For SrTiO3 (Imma), we look for the strain along [100] under uniaxial stress at which the volume per atom equals 12.40 Å³ to within 0.01 Å³. Each run uses RPBE in SIESTA 5.4.2. Calculations can be done at -1.5, -1, -0.5 and 0 % only, which sets the resolution of the answer.

We start at 0 % and obtain 12.47 Å³. Setting -1 % is tried next and gives 12.40 Å³. The choice follows from the last result being too high, since stretching a crystal usually gives it more volume. This is within the tolerance, so the search stops here.